I looked among 11 films that contain zinc for an ionisation energy of 5.440 eV, within 0.060 eV. The ionisation energy was calculated for one candidate after another, with PBEsol+D3(BJ) in GPAW. All calculations start from structures that I relaxed earlier with PBEsol.

I start from the band gaps obtained in earlier calculations, which the table below gives for each candidate.

| candidate | crystal structure | film | band gap (eV) |
|---|---|---|---|
| ZnCd2SeS2(100) | Imm2 | 4.1 Å | 2.2 |
| KLiZnS2(100) | I-4m2 | 5.9 Å | 1.4 |
| Zn3HgS4(010) | Cm | 5.8 Å | 2.2 |
| ZnS(110) | zinc blende | 17.0 Å | 2.3 |
| LiZnP(110) | – | 8 Å, Li at the surface | 1.3 |
| MgZn3O4(11-20) | P3m1 | 4.9 Å | 1.9 |
| ZnBe3Cd2Te3Se3(10-10) | P31m | 6.1 Å | 2.1 |
| ZnSiN2(11-20) | P3m1 | 4.6 Å | 1.2 |
| Zn2Hg2TeS3(11-20) | – | 8 Å, Te at the surface | 1.5 |
| ZnCdSeS(11-20) | R3m | 8.1 Å | 1.7 |
| MgZnTe2(11-20) | P3m1 | 11.0 Å | 2.1 |

For films that contain zinc, earlier results indicate that a larger band gap mostly goes with a higher ionisation energy, and I chose the candidates with this in mind. The first candidate is ZnCd2SeS2(100), and its ionisation energy comes out as 5.888 eV. The result lies above the target, so the next candidate was MgZn3O4(11-20), with a smaller band gap of 1.9 eV. Its result is 5.912 eV. The result for MgZn3O4(11-20) moved away from the target, against the rule of thumb, so the band gap is not all that counts. I continue the search. Since the result is too high, the next candidate has a smaller band gap. I chose ZnCdSeS(11-20) (1.7 eV), which gives 5.878 eV. That is too high, so I turned next to a crystal with a smaller band gap: KLiZnS2(100), whose band gap is 1.4 eV. It gives 4.524 eV. A straight line through the last two results puts the target at a band gap of about 1.6 eV. Of the remaining candidates, Zn2Hg2TeS3(11-20) comes closest (1.5 eV), and it gives 5.445 eV. This is the crystal sought, with a value that matches 5.440 eV within the tolerance.